Setting the mean nearest-neighbour distance of AlAs (wurtzite) by variation of thickness of a film with (10-10) faces

This entry records a search for the thickness of a film with (10-10) faces at which AlAs (wurtzite) has a mean nearest-neighbour distance of 2.4090 Å, to within 0.0010 Å. All runs use PBEsol in VASP. Only the settings 6.9, 10.4, 13.9 and 17.4 Å were available for the calculations.

A first calculation was made at 10.4 Å. It gave 2.4235 Å.

The value exceeds the target, and one run alone does not indicate the direction. A second run at 6.9 Å gave 2.4094 Å.

This result falls within the accepted tolerance around the target of 2.4090 Å. No further setting was tested.